Aim: find the biaxial strain in the (0001) plane at which WMoS4 (P-6m2) has a minimum direct gap of 1.36 eV, within 0.02 eV. Method: mBJ, run in VASP. Geometries come from an earlier relaxation with PBE+D3(BJ). Runs are possible only at -2, -1, 0, +1 and +2 %.

The search begins at +2 %, which gives 1.32 eV.

The first run used the setting at one end of the range, and its value was too low. Only settings on one side remain, so 0 % is next. It gives 1.54 eV.

The target lies between the results at 0 % and +2 %, so the next run is at +1 %. It gives 1.43 eV.

No setting meets the tolerance. The target of 1.36 eV lies between the results for +1 % and +2 %, which are neighbouring settings, but neither is close enough. The nearer is +2 %, at 1.32 eV. A straight line between the two results reaches 1.36 eV at about +1.6 %.